## Picking one of the crystals of space group P-4m2 by its shear modulus

Which of these 11 crystals of space group P-4m2 has a shear modulus of 109.71 GPa, within 4.00 GPa? To find out, I calculate the shear modulus for one candidate at a time with PBEsol in GPAW. Earlier calculations give the volume per atom for every candidate, as follows:

| candidate | volume per atom (Å³) |
|---|---|
| Al2SbAs | 25.921 |
| Hg2SeS | 27.304 |
| Nb2Co2SiGe | 14.715 |
| In2PN | 19.941 |
| Cd2SeS | 26.254 |
| Be4Te3Se | 20.754 |
| SiSnC2 | 12.885 |
| SiGe3 | 22.178 |
| HgZnTe2 | 30.932 |
| Zn2SeS | 20.708 |
| Al2AsP | 21.703 |

What helps here is that, for crystals of space group P-4m2, earlier results show a larger volume per atom mostly going with a lower shear modulus. I picked candidates on that basis. First came Hg2SeS. Its shear modulus came out at 14.30 GPa. That is too low, so the next candidate has a smaller volume per atom: SiSnC2, with 12.885 Å³. It gave 122.05 GPa. The linear estimate from the last two results is a volume per atom of about 14.536 Å³. The remaining candidate nearest to that is Nb2Co2SiGe, at 14.715 Å³, and it gave 111.07 GPa. That matches the target of 109.71 GPa within the tolerance, so this is the crystal I was looking for. It took three runs to find it.